Finding a crystal with a chosen minimum optical phonon frequency among crystals of space group R3

Target: a minimum optical phonon frequency of 138.33 cm⁻¹, within 3.00 cm⁻¹. Candidates: 8 crystals of space group R3. I calculate them one by one with PET-OMAD-S+D3(BJ), in UPET. Known mean atomic mass for all candidates:

| candidate | mean atomic mass (u) |
|---|---|
| YScCl6 | 43 |
| Li2BiAsO6 | 39 |
| Li2BiSbO6 | 44 |
| Li2BiPO6 | 35 |
| Li2NbBiO6 | 41 |
| Ru4Si3Ge | 70 |
| Li2VBiO6 | 37 |
| AlGa5As4P2 | 61 |

Among crystals of space group R3, a higher mean atomic mass has mostly gone with a lower minimum optical phonon frequency in earlier results. This guides my choice.

Starting with Li2BiSbO6: 109.80 cm⁻¹. That is below the target. Next is Li2BiPO6, with a lower mean atomic mass of 35 u. Result: 136.78 cm⁻¹. That matches 138.33 cm⁻¹, so the search ends here.